### Control of shortest interatomic distance in Tl2O (antifluorite) by pressure

At which pressure does the shortest interatomic distance of Tl2O (antifluorite) come to 2.71 Å, within 0.01 Å? Calculations with PBEsol, performed in the unnamed code, are used to answer this. Only the following settings can be evaluated: -2, -1, 0, 0.3, 0.7, 1.5, 3, 5, 7.5 and 10 GPa.

At −2 GPa, the initial run gives 2.83 Å. The value so far is too high. Since pressure usually brings the atoms closer together, the next run uses 0.3 GPa, which gives 2.78 Å. A linear estimate from the last two runs places the target near 3.52 GPa. The run is therefore made at 3 GPa, the closest available setting, and gives 2.73 Å. Using a linear estimate from the last two runs, the target lies at about 4.08 GPa. The nearest available setting, 5 GPa, gives 2.71 Å. This is within the tolerance of the target, and the search ends.